The task was to find, by calculation with PBEsol in Quantum ESPRESSO, the biaxial strain in the (001) plane at which FeCo3 (Cmmm) has a strain normal to the plane of 1.610 % within 0.200 %. Keep in mind that we can run it at -2.4, -1.2, +1.2 and +2.4 %, and at no other setting.

The first run, at +1.2 %, gave -0.816 %. Up to now the value is too low. It is known that a crystal that is stretched in a plane usually gets thinner across it. Following that, the search moves on to -2.4 %, where the result is 1.991 %.

Since the target falls between the results at -2.4 % and +1.2 %, I tried -1.2 %, which lies between them. The result was 0.921 %. Neither -2.4 % nor -1.2 % gives a result within the tolerance, although they are neighbouring settings and 1.610 % lies between their results. Of the two, -2.4 % comes closest, at 1.991 %. Drawing a straight line between the two results puts the target at about -2.0 %.